The goal was to identify which of 12 films with (110) faces that contain strontium has a surface energy of 0.400 J/m² to within 0.050 J/m². For this purpose, the surface energy was calculated with PBEsol in VASP, one candidate after another. The following table gives, for each candidate, the mean nearest-neighbour distance known from earlier calculations.

| candidate | crystal structure | film | mean nearest-neighbour distance (Å) |
|---|---|---|---|
| SrPdPtAs2(110) | P4/nmm | 6.6 Å | 2.60 |
| BaSrO2(110) | P4/mmm | 5.4 Å | 2.45 |
| Sr(110) | bcc | 16.5 Å | 3.98 |
| SrCaN(110) | P2/m | 9.5 Å | 2.39 |
| SrB6(110) | Pm-3m | 5.9 Å | 1.85 |
| SrMgSe2(110) | P4/mmm | 14.8 Å | 2.82 |
| SrS(110) | rock salt | 8.5 Å | 2.86 |
| Sr2Si(110) | Pnma | 6.4 Å | 3.00 |
| SrPd2BiP(110) | I4mm | 4.4 Å | 2.52 |
| Sr2InPO6(110) | Fm-3m | 8.2 Å | 1.93 |
| SrLi4N2(110) | I4_1/amd | 5.4 Å | 1.97 |
| SrCd(110) | CsCl type | 11.2 Å | 3.32 |

The choice of candidates was guided by earlier results for films with (110) faces that contain strontium, in which a larger mean nearest-neighbour distance mostly goes together with a lower surface energy. The first candidate, SrCd(110), gives a surface energy of 0.593 J/m². This is above the target, so we turned to a crystal with a larger mean nearest-neighbour distance, namely Sr(110) (3.98 Å), which gives 0.400 J/m². With agreement within the tolerance, this crystal is the one sought, found after two runs.